At which biaxial strain in the (001) plane does the density of Ge11Sn5 (Pm) reach 5.522 g/cm³, within 0.010 g/cm³? Calculations with r2SCAN in GPAW 26.7.0 answer this. Only the values -0.8, 0, +0.8 and +1.6 % can be sampled in the calculations.

The first run, at 0 %, gives 5.447 g/cm³.

The value so far is too low. We know that stretching a crystal usually lowers its density. The next run therefore used -0.8 %. It gave 5.520 g/cm³. The result is within the tolerance, so the search stops. In total we made two runs.